We want to find the biaxial strain in the (0001) plane at which Hg2SeS (P3m1) has a maximum zone-centre phonon frequency without LO shift of 264.52 cm⁻¹, give or take 1.00 cm⁻¹. The runs use PBEsol in GPAW 26.7.0. Calculations are possible at -3.6, -2.4, -1.2 and 0 %, and at no other settings.

The first run, at −1.2 %, gives 250.41 cm⁻¹. Since the result falls short and a single run shows no direction, we check −2.4 % as well. There the value is 257.23 cm⁻¹. The last two results, joined by a straight line, point to about −3.7 %. Running at the nearest available setting, −3.6 %, gives 264.69 cm⁻¹. The result falls within the tolerance, which completes the search.

For reference, here are all of the runs from this section in the order they were made.

```json
[
  {"strain (%)": -1.2, "max. phonon at Γ, no LO shift (cm⁻¹)": 250.41},
  {"strain (%)": -2.4, "max. phonon at Γ, no LO shift (cm⁻¹)": 257.23},
  {"strain (%)": -3.6, "max. phonon at Γ, no LO shift (cm⁻¹)": 264.69}
]
```